Formation energy of crystals of four elements: selection of a candidate

Which of 10 crystals of four elements has a formation energy of -0.52 eV/atom, within 0.08 eV/atom? Candidates are calculated one at a time with PBEsol in GPAW.

Values of the mean nearest-neighbour distance from earlier calculations are available for the candidates and are summarised below.

```
candidate	mean nearest-neighbour distance (Å)
Ag2GePbO4 (Ama2)	1.982
HfTiCd2O6 (R3)	2.023
Mg4Te2SeS (Pmm2)	2.580
PdPt3SiGe3 (Pm)	2.471
LaYAl2O6 (Imm2)	1.983
Mg2GeSnO6 (R3)	1.958
MgPb3Te2Se2 (P3m1)	2.877
NaLi5ZnGa2 (Cm)	2.658
TiMo3CN3 (P3m1)	2.132
AlGaInAs3 (P3m1)	2.486
```

Among crystals of four elements, a larger mean nearest-neighbour distance has mostly gone together with a higher formation energy in earlier results, and the choice was made accordingly. The first calculation is for Ag2GePbO4 and gives -0.91 eV/atom. The result is too low, so a crystal with a larger mean nearest-neighbour distance is chosen next: TiMo3CN3, with 2.132 Å. It gives -0.65 eV/atom. Because the result is too low, PdPt3SiGe3 is calculated next, as its mean nearest-neighbour distance of 2.471 Å is larger. It gives -0.56 eV/atom. With this result the search is complete: this crystal is the one required.